The question addressed here is what pressure gives KNi2Se2 (I4/mmm) a volume per atom of 18.710 Å³, within 0.090 Å³. It is answered by a sequence of PBE calculations in VASP. Calculations are available only at the following settings: 0, 1.5, 3 and 4.5 GPa.

The first run, at 0 GPa, gives 20.572 Å³.

So far the result is too high. It is known that pressure lowers the volume per atom. The search therefore moves to 1.5 GPa, which yields 19.832 Å³.

The direction of the last step was correct, but its size was too small. Continuing in the same direction, the run at 3 GPa gives 19.237 Å³.

The straight line defined by the last two runs meets the target at approximately 4.3 GPa. The next run is therefore made at 4.5 GPa, the nearest available setting, giving 18.741 Å³.

The result is within the tolerance, so no further run is needed. In total, four runs were made.